The task: among 12 crystals that contain scandium, find one with an elastic constant C33 of 77.93 GPa, within 10.00 GPa. Each candidate is calculated in turn with PET-OMat-S in UPET 0.3.1. We start from earlier calculations. They give the following formation energy for the candidates.

```
candidate,structure,formation energy (eV/atom)
ScTaP2Cl2,R-3m,-0.54
Sc2Pd2Pb,P4/mbm,-0.77
ScAl2N3,I-4m2,-1.44
YScN2,P4/mmm,-1.80
ScWC2,P6_3/mmc,-0.47
YScIn2N4,P4mm,-0.78
ScTl3C3,P6_3/mmc,1.05
Sc5Al2N7,R-3m,-1.71
Y2ScGaN4,P-42m,-1.20
Sc4GaN5,I4/m,-1.55
Y3Sc3InN7,R3m,-1.53
Y2Sc2Si3,P-6m2,-0.39
```

A rule from earlier results applies to crystals that contain scandium. Those with a higher formation energy mostly have a lower elastic constant C33. So the formation energy guides the choice.

1. We start with Sc2Pd2Pb. The result is 139.25 GPa.
2. Above target, so the search turns to a higher formation energy. Y2Sc2Si3 has -0.39 eV/atom and gives 74.34 GPa.

It meets the tolerance. This crystal is the answer, found after two runs.